Among 9 crystals that contain tellurium, we searched for one with an effective hole mass of 0.12 mₑ, within 0.01 mₑ, calculating one candidate at a time with VASP at the SG4 level.

The following table collects the minimum direct gaps of the candidates, which are known from earlier calculations.

| candidate | structure | minimum direct gap (eV) |
|---|---|---|
| AlAgTe2 | P-4m2 | 0.610 |
| LiAl2AgTe4 | I-4 | 1.825 |
| MgZnCd2Te4 | Amm2 | 1.016 |
| MgCd4Te5 | R3m | 0.931 |
| Zn2GaAgTe4 | I-42m | 0.790 |
| ZnTe | zinc blende | 1.301 |
| ZnTe | P6_422 | 0.523 |
| NaAl2AgTe4 | I-4 | 1.467 |
| Bi2TeO6 | Cmce | 1.373 |

The choice among the candidates is guided by earlier results for crystals that contain tellurium, in which a larger minimum direct gap mostly came with a larger effective hole mass.

We began with Bi2TeO6, whose effective hole mass comes out as 2.70 mₑ. As the result is too high, ZnTe (P6_422) was taken next because of its smaller minimum direct gap, 0.523 eV, and it gives 0.12 mₑ. This matches the target of 0.12 mₑ within the tolerance, so this crystal is the one in question.